Calculations with LDA in CP2K 2026.2 are used to find which of 9 crystals of space group P6_3/mmc reaches a density of 2.5 g/cm³, within 0.2 g/cm³. We go through the candidates one by one. Each candidate comes with a known mean atomic mass, as listed here.

| candidate | mean atomic mass (u) |
|---|---|
| GaSe | 74.3 |
| Ni2Si | 48.5 |
| AlTlS2 | 73.9 |
| MgS2 | 29.5 |
| Mg2SbS2 | 46.9 |
| K2Te | 68.6 |
| CoSi | 43.5 |
| BN | 12.4 |
| NaHgSb | 115.1 |

Earlier results for crystals of space group P6_3/mmc show that those with a higher mean atomic mass mostly have a higher density. We use this to guide the choice. We start the search with NaHgSb and obtain 7.1 g/cm³. That is too high, so next we pick a crystal with a lower mean atomic mass: Mg2SbS2, at 46.9 u. It gives 3.4 g/cm³. Drawing a straight line through the last two results, we expect the target near a mean atomic mass of 30.3 u. The closest remaining candidate is MgS2 at 29.5 u, and it gives 2.4 g/cm³. That value is near enough to the target, and we stop here with this crystal.